The task is to find, among 10 crystals of space group P4/mmm, one with a longitudinal speed of sound of 7.460 km/s within 0.060 km/s. Candidates are calculated one by one with PET-OMat-S in UPET.

The following table lists the mean nearest-neighbour distance for every candidate, taken from earlier calculations.

| candidate | mean nearest-neighbour distance (Å) |
|---|---|
| WMoN2 | 2.177 |
| Sr2TiNbO6 | 2.151 |
| NiRuSi2 | 2.480 |
| Mn2AlCo4Ge | 2.470 |
| Hf3Mn | 2.831 |
| Mg4SiGe | 2.762 |
| Al9Ni2Pt | 2.700 |
| HfVCN | 2.154 |
| WMo3 | 2.741 |
| Ba2ScTaO6 | 2.190 |

Earlier results for crystals of space group P4/mmm show that those with a larger mean nearest-neighbour distance mostly have a lower longitudinal speed of sound. This guides the choice among the candidates.

First comes WMo3. Its longitudinal speed of sound is 5.846 km/s. The result is too low. A crystal with a smaller mean nearest-neighbour distance follows, Ba2ScTaO6 at 2.190 Å, and gives 6.182 km/s. The value is too low. With a smaller mean nearest-neighbour distance of 2.151 Å, Sr2TiNbO6 is next and gives 7.420 km/s. At 7.420 km/s, Sr2TiNbO6 reaches the target of 7.460 km/s, after three runs.